Search over biaxial strain in the (001) plane for a prescribed mean nearest-neighbour distance of GaAlSb2 (C2/m)

This section describes a search for the biaxial strain in the (001) plane that brings the mean nearest-neighbour distance of GaAlSb2 (C2/m) to 2.7842 Å, within 0.0020 Å. All runs use PET-OMAD-S in UPET. The set of admissible settings is restricted to -2, -1, 0, +1 and +2 %.

Starting at 0 %, the value obtained is 2.7968 Å.

With the value too high, the relation that stretching a crystal usually moves its atoms apart determines the side on which to continue. The run at −1 % returns 2.7847 Å.

The result matches the target within the tolerance, and the workflow stops after two runs.